### Finding the right mean nearest-neighbour distance among crystals that contain boron

The goal was to find, among 14 crystals that contain boron, a crystal with a mean nearest-neighbour distance of 2.4751 Å, give or take 0.0300 Å. Candidates were calculated one by one with PET-OMat-S in UPET 0.3.1.

The table gives the mean atomic mass of each candidate, known in advance.

| candidate | mean atomic mass (u) |
|---|---|
| AlBAs2 (R3m) | 47 |
| Ru4GeB (P4mm) | 81 |
| Sc2In2BN5 (R3m) | 40 |
| YSc4B2N7 (Cm) | 28 |
| GaBPN (Pmn2_1) | 31 |
| AlGa2BP2N2 (Pm) | 33 |
| Al6GaBP8 (P1) | 31 |
| Al2CuB6 (C2/m) | 20 |
| Co4BC (I422) | 43 |
| GaB3As4 (P-43m) | 50 |
| Ga3B2Sb5 (R3m) | 84 |
| In4BSb5 (R3m) | 108 |
| CoNi2B3 (Cmcm) | 35 |
| CaTiB4C4 (P4/m) | 18 |

Among crystals that contain boron, a higher mean atomic mass had mostly gone together with a larger mean nearest-neighbour distance in earlier results. The search made use of this.

1. First came CoNi2B3, and its mean nearest-neighbour distance turned out to be 1.9458 Å.
2. Since the value was below the target, Ga3B2Sb5 was tried next, with a higher mean atomic mass of 84 u. The result was 2.4627 Å.

This crystal met the target, and the search ended there.